This search looks through 12 films with (110) faces for an electron affinity of 1.561 eV, within 0.100 eV. I ran PBEsol calculations in SIESTA for one candidate after another. The geometries come from a prior relaxation with r2SCAN. Earlier calculations provide the band gap for all candidates. I list them here.

```
candidate       crystal structure             film  band gap (eV)
WSnO4(110)                 I4_1md            4.8 Å           3.42
SnC(110)              zinc blende  8.9 Å, H-capped           1.74
K2NaAlF6(110)               Fm-3m           11.5 Å           5.80
AlGa2As3(110)              Cmc2_1           11.8 Å           1.36
LaSO(110)                    Cmce           10.7 Å           1.85
ZrSiO4(110)              I4_1/amd            4.7 Å           3.77
BaO2(110)                  I4/mmm           16.0 Å           2.14
InAgSe2(110)                I-42d            8.8 Å           1.19
Cd3TeSe2(110)              Cmc2_1            4.3 Å           2.41
Ba2FeBiO6(110)              Fm-3m            8.7 Å           0.31
Cs2PtH3F3(110)               Fmm2           12.4 Å           2.34
Si(110)                      Ia-3  9.3 Å, H-capped           0.58
```

To choose among the candidates, I rely on earlier results for films with (110) faces, which show that those with a larger band gap mostly have a smaller electron affinity.

Starting candidate: Cd3TeSe2(110), result 3.447 eV. The result is above the target. Next came K2NaAlF6(110), with a larger band gap of 5.80 eV, which gave 1.532 eV. That matches the target of 1.561 eV within the tolerance, so this is the crystal I was after.